The question here is which of 9 crystals of space group Pmm2 has a band gap of 1.126 eV, within 0.100 eV, where the band gap is calculated with revTPSS in VASP one candidate at a time. Before these calculations, all structures were relaxed with PBE.

Below, each candidate is shown with its mean atomic mass, known beforehand.

```json
[
  {"candidate": "Ni4BiAs3", "mean atomic mass (u)": 84},
  {"candidate": "GaInBiP", "mean atomic mass (u)": 106},
  {"candidate": "ZnCd3Se2S2", "mean atomic mass (u)": 78},
  {"candidate": "Ca2TiSnO6", "mean atomic mass (u)": 34},
  {"candidate": "HfTiPb2O6", "mean atomic mass (u)": 74},
  {"candidate": "Ti2TaNbSi8", "mean atomic mass (u)": 50},
  {"candidate": "Ga3Au3Sn2", "mean atomic mass (u)": 130},
  {"candidate": "ZrHf2GeO8", "mean atomic mass (u)": 54},
  {"candidate": "ZnCd3SeS3", "mean atomic mass (u)": 72}
]
```

Earlier results for crystals of space group Pmm2 show that those with a higher mean atomic mass mostly have a smaller band gap, and this guides which candidate to try next.

1. Starting with Ni4BiAs3, the band gap is 0.000 eV.
2. Below target. A candidate with a lower mean atomic mass is taken: ZrHf2GeO8, mean atomic mass = 54 u, giving 1.120 eV.

With this result the search is complete, as this crystal is the one we set out to find.